Using MACE and MACE-MPA-0, we look for the biaxial strain in the (0001) plane at which the calculated strain normal to the plane of AlGaIn2O6 (R3) equals 1.347 %, allowing a deviation of 0.100 %. Only -1.6, -0.8, +0.8 and +1.6 % are available as settings for the runs, and any answer must be chosen from among them.

Our first run is at +0.8 %, and it comes out at -0.659 %.
Since the value is too low and a crystal that is stretched in a plane usually gets thinner across it, there is no need to test settings on the other side. The next run, at -0.8 %, produces 0.675 %.
The linear estimate based on the last two runs is about -1.61 %. Since -1.6 % is the nearest setting we have, we run there and find 1.362 %.
This lies within the tolerance of the target, so the search ends here.